We want to find the strain along [001] under uniaxial stress at which the density of WMo5 (P4/mmm) reaches 11.798 g/cm³, within 0.006 g/cm³. To answer this, we run calculations with MACE-MPA-0 in MACE 0.3.16. For this question, the available settings are -2.4, -1.6, -0.8 and 0 %, and we cannot compute any values in between.

We begin with a run at 0 %, which gives 11.681 g/cm³.

The current value is too low, and stretching a crystal usually lowers its density. The next setting is therefore −0.8 %. It returns 11.722 g/cm³.

Drawing a straight line through the last two results, we place the target at about −2.28 %. At −2.4 %, the nearest setting we can use, the result is 11.800 g/cm³.

Since the value is within the tolerance, the search ends.